### Minimum direct gap of GaCuSeS (Cc) as a function of pressure

Calculations with PBE in GPAW are carried out at several settings of pressure in order to determine where the minimum direct gap of GaCuSeS (Cc) reaches 0.98 eV, within 0.02 eV. The crystal structures used in these calculations had previously been relaxed with PBEsol. Calculations are available only at the following settings: 0, 2, 4 and 8 GPa.

Starting at 0 GPa, the value obtained is 0.57 eV.

At the extreme setting used first, the computed value is too low. The remaining settings lie on a single side, and 4 GPa is taken next. It gives 0.79 eV.

The straight line through the two latest results crosses the target at about 7.5 GPa. Accordingly, the next run is made at 8 GPa, the closest available setting. It gives 0.98 eV.

This result is within the tolerance, and the search ends after three runs.